Among 16 crystals that contain magnesium, one with a minimum direct gap of 3.43 eV within 0.20 eV is sought. Candidates are calculated one after the other with PBEsol using FLEUR MaX-R8.1. Prior to these calculations, the crystal structures were relaxed with PBE.

The following table lists the known mean atomic mass of each candidate.

| candidate | structure | mean atomic mass (u) |
|---|---|---|
| MgZnSe2 | P6_3mc | 61.9 |
| MgZrSeC | P3m1 | 51.6 |
| MgF2 | fluorite | 20.8 |
| Sr2Li2Mg2O5 | P-3m1 | 28.9 |
| MgO | zinc blende | 20.2 |
| MgZnO2 | P4/mmm | 30.4 |
| Mg2Zn3O5 | R3m | 32.5 |
| MgZnF4 | Cmmm | 27.6 |
| MgO | Pm-3n | 20.2 |
| Sr2MgNb2PbO9 | P-3m1 | 49.1 |
| MgCd2Se2S | P-3m1 | 73.2 |
| MgZnF4 | I4_1/amd | 27.6 |
| Mg2ZnN2 | P-3m1 | 28.4 |
| Mg2SeS | P-4m2 | 39.9 |
| MgHgTeSe | Pmm2 | 107.9 |
| MgCu2SnS4 | I-4 | 49.8 |

For crystals that contain magnesium, previous results suggest that the mean atomic mass and the minimum direct gap tend to move in opposite directions: those with a higher mean atomic mass mostly have a smaller minimum direct gap. This serves as a guide in the present search.

For MgCu2SnS4, the first crystal considered, the minimum direct gap comes out as 0.21 eV. To raise the result, a candidate with a lower mean atomic mass is selected, namely MgO (zinc blende) (20.2 u). It yields 3.38 eV. This crystal is therefore the one that was sought, and the search ends after two runs.